Finding the pressure that gives ZrHf3O8 (Cmmm) the wanted volume per atom

We look for the pressure at which ZrHf3O8 (Cmmm) has a volume per atom of 10.72 Å³, within 0.02 Å³, and run MACE-MPA-0 calculations in MACE 0.3.16 to find it. We can run the calculations only at 0, 2.5, 5 and 7.5 GPa.

Starting at 2.5 GPa, we obtain 10.91 Å³.

The current value is too high. Physics tells us that pressure lowers the volume per atom. On that basis we pick 7.5 GPa next and get 10.71 Å³. This meets the target of 10.72 Å³ within the tolerance, which ends the search after two runs.